Goal: which of 11 crystals of two elements has a band gap of 3.36 eV, within 0.20 eV? Band gap calculated one candidate at a time, with G0W0@HSE06 in VASP. Crystal structures: relaxed with HSE06 first. The values here were calculated on those.

Candidates and their mean atomic mass, known in advance:

| candidate | mean atomic mass (u) |
|---|---|
| GeS2 (P4_12_12) | 46 |
| Ga2O3 (R-3c) | 37 |
| GeSe2 (I-42d) | 77 |
| Al2O3 (R-3c) | 20 |
| ZnTe (P6_422) | 96 |
| Al2Ru (Fddd) | 52 |
| Bi2O3 (P-3m1) | 93 |
| Ta2O5 (C2/m) | 63 |
| Y2O3 (P-3m1) | 45 |
| GeC (zinc blende) | 42 |
| YN (rock salt) | 51 |

Earlier results on crystals of two elements: as the mean atomic mass rises, the band gap mostly falls. A higher mean atomic mass usually means a smaller band gap. This guides which candidate to try. First calculation, Y2O3: 6.45 eV. Too high. Next comes Ta2O5, whose mean atomic mass is higher at 63 u. Its result is 5.57 eV. The value is too high. With a higher mean atomic mass of 77 u, GeSe2 is next and gives 3.30 eV. This crystal is the one we wanted. Search done after three runs.